## Thickness of a film with (10-10) faces needed for a chosen mean nearest-neighbour distance in GaP (wurtzite)

I look for the thickness of a film with (10-10) faces that gives GaP (wurtzite) a mean nearest-neighbour distance of 2.3479 Å, within 0.0020 Å. Method: PBE, run in the unnamed code. My choice is limited to 6.7, 10.1, 13.5 and 16.8 Å.

The first run, at 16.8 Å, gives 2.3550 Å. I started at one end of the available settings and the value was too high. Every remaining setting lies on one side. With 13.5 Å the value is 2.3485 Å. That meets the target of 2.3479 Å, and I end the search.